The thickness of a film with (001) faces that brings Al2O3 (C2/m) to a chosen mean nearest-neighbour distance

At what thickness of a film with (001) faces does the mean nearest-neighbour distance of Al2O3 (C2/m) reach 1.769 Å, within 0.001 Å? Calculations with PBEsol in Quantum ESPRESSO 7.5 answer the question. The calculations could be run only at 5.5, 10.9, 16.4 and 21.9 Å.

The first run, at 5.5 Å, gives 1.753 Å. The first result, from an end of the range, was too low. All remaining settings lie on one side of it. The next choice is 16.4 Å. That run returns 1.775 Å.

The target lies between the results at 5.5 Å and 16.4 Å. So the next run is at 10.9 Å, between the two. It gives 1.768 Å. That is within the tolerance, so the search ends here.

Here are all the runs, in the order they were carried out.

```
thickness (Å),mean nearest-neighbour distance (Å)
5.5,1.753
16.4,1.775
10.9,1.768
```